Calculations with PET-MAD-S 1.6+D3(BJ) in UPET are used to find the strain along [110] under uniaxial stress at which YInN2 (P4/nmm) has a uniaxial stress of 1.667 GPa, to within 0.400 GPa. No settings other than -1.6, -0.8, +0.8 and +1.6 % were considered in the runs.

A first run at -1.6 % gives -4.163 GPa. It is known that more stretching needs more tensile stress. As the current value is too low, -0.8 % is run next and gives -1.974 GPa.

A straight line through the last two runs reaches the target at about +0.53 %. The nearest available setting, +0.8 %, gives 1.853 GPa. With this, the tolerance is satisfied. In total, three runs were made.